Which of 11 films that contain thorium has a surface energy of 1.415 J/m², within 0.030 J/m²? The surface energy is calculated for one candidate at a time, with PET-MAD-S 1.6 in UPET 0.3.1.

Known mean nearest-neighbour distances from earlier calculations, listed by candidate:

| candidate | crystal structure | film | mean nearest-neighbour distance (Å) |
|---|---|---|---|
| ThCu2Si2(100) | I4/mmm | 8.2 Å | 2.496 |
| Th2Ag(101) | I4/mcm | 6.8 Å | 3.065 |
| ThRu2B2(001) | Fddd | 5.0 Å | 2.136 |
| ThRhSi3(100) | I4mm | 6.4 Å | 2.514 |
| Th2SiGe(010) | Pmc2_1 | 5.9 Å | 2.791 |
| Th2Ga(101) | I4/mcm | 9.1 Å | 3.034 |
| ThCu2(11-20) | P6/mmm | 10.8 Å | 2.648 |
| ThPt2B2C(100) | I4/mmm | 7.6 Å | 1.898 |
| ThSb2(100) | P4/nmm | 8.7 Å | 3.102 |
| ThCu2Ge2(100) | I4/mmm | 6.2 Å | 2.545 |
| ThPd(001) | Pnma | 5.8 Å | 2.801 |

Guide for this search: among films that contain thorium, those with a larger mean nearest-neighbour distance mostly have a lower surface energy. This comes from earlier results.

The first candidate is ThRu2B2(001). Its surface energy comes out as 2.144 J/m².

The value is too high, so the search moves to a larger mean nearest-neighbour distance. Th2Ga(101) has 3.034 Å, and its result is 1.270 J/m².

A straight line through the last two results puts the target at a mean nearest-neighbour distance of about 2.885 Å. ThPd(001) comes nearest among those left, at 2.801 Å. It gives 1.421 J/m².

This is the crystal the search was for. The search ends.